To find a crystal among 11 films with (110) faces that contain bismuth with a work function of 3.6 eV (within 0.1 eV), I calculated candidates one at a time using PBEsol in the unnamed plane-wave code. From earlier calculations, the mean nearest-neighbour distance of each candidate is already known:

```
candidate	crystal structure	film	mean nearest-neighbour distance (Å)
Ni3Sn2Bi2(110)	C2/m	11.6 Å	2.5594
LaNiBi(110)	half-Heusler	7.0 Å	2.7152
Ti2TaBi(110)	P4/mmm	9.8 Å	2.7636
LaBi2(110)	Cmce	4.6 Å	3.1029
Ga5Bi3Sb2(110)	–	11 Å, Sb at the surface	2.6915
Na3Bi(110)	Fm-3m	8.1 Å	3.1654
Be5Sn5Bi4Sb6(110)	–	11 Å, Bi at the surface	2.5312
Ti10Ta5Bi3Sb2(110)	–	12 Å, Sb at the surface	2.7788
Ga5Bi3As2(110)	–	11 Å, As at the surface	2.5924
Ga5Bi3P2(110)	–	11 Å, P at the surface	2.5394
GaBi(110)	–	11 Å, Bi at the surface	2.7284
```

For films with (110) faces that contain bismuth, earlier results suggest that a larger mean nearest-neighbour distance usually comes with a smaller work function, so the choice follows that trend. A first run on Be5Sn5Bi4Sb6(110) yields 4.3 eV. Too high. Moving to a larger mean nearest-neighbour distance, the next candidate is Ti10Ta5Bi3Sb2(110) at 2.7788 Å, giving 4.3 eV. With the last result too high, Na3Bi(110) follows (mean nearest-neighbour distance 3.1654 Å, which is larger), and it gives 3.6 eV. With that, the search is over, since this crystal meets the target within tolerance.